# A search over strain along [0001] under uniaxial stress for a target band gap in LuF3 (P-3c1)

The question is at which strain along [0001] under uniaxial stress the band gap of LuF3 (P-3c1) reaches 10.67 eV, within 0.01 eV. We answer it with HSE06@PBE calculations in GPAW. The crystal structures had been relaxed with PBEsol before these calculations. In this protocol, the allowed settings are fixed to 0, +1.2, +2.4 and +3.6 %. Intermediate settings cannot be run.

The first run, at 0 %, gives 10.82 eV. Because the opening run was made at an extreme setting and already gave a value that is too high, the search can only move in one direction. We continue with +2.4 %, which yields 10.68 eV. With this, the target of 10.67 eV is met within the tolerance, and the search stops.